The task is to find a crystal with a formation energy of -0.45 eV/atom, within 0.05 eV/atom, among 11 crystals that contain hafnium. The formation energy of each candidate is computed separately with PBE+D3(BJ) in GPAW.

Earlier calculations give the following values of mean nearest-neighbour distance for the candidates.

| candidate | mean nearest-neighbour distance (Å) |
|---|---|
| HfNbSn2Te8 (Cm) | 2.85 |
| HfTiTe2Se2 (P2/m) | 2.66 |
| HfGeTe4 (Cmc2_1) | 2.74 |
| ZrHfSe2S2 (Cm) | 2.58 |
| HfTiBr2N2 (P2_1/m) | 2.24 |
| Hf3TiS8 (P2/m) | 2.49 |
| Hf3Ta2Se4S6 (P3m1) | 2.54 |
| HfNbS4 (P2/m) | 2.49 |
| Zr2HfSnSe8 (C2/m) | 2.67 |
| ZrHfSeS3 (Cm) | 2.56 |
| Hf5Se8S2 (P-3m1) | 2.64 |

For crystals that contain hafnium, earlier results indicate that the formation energy is mostly higher where the mean nearest-neighbour distance is larger. The choice of candidates follows this trend.

For Hf3Ta2Se4S6, the first candidate, the calculation gives -1.30 eV/atom. The result is below target, so a larger mean nearest-neighbour distance is called for. HfNbSn2Te8 has 2.85 Å and comes out at -0.34 eV/atom. A straight line through the last two results puts the target at a mean nearest-neighbour distance of about 2.81 Å. Of the remaining candidates, HfGeTe4 comes nearest (2.74 Å). It gives -0.47 eV/atom. This is the required crystal. The search took three runs.